Question: which strain along [001] under uniaxial stress gives CoNi3B2 (Fmm2) a density of states near the Fermi level of 0.759 states/eV per atom, to within 0.004 states/eV per atom? Runs with Quantum ESPRESSO at the PBE level settle it. The calculations are limited to -3, -1.5, 0, +1.5 and +3 %.

The first run, at 0 %, gives 0.704 states/eV per atom.

Since the value is too low and one run leaves the direction open, we test −1.5 % and get 0.683 states/eV per atom.

A straight line through the last two runs reaches the target near +3.9 %. The nearest available setting, +3 %, gives 0.757 states/eV per atom.

That matches 0.759 states/eV per atom within tolerance, so the search stops here, after three runs.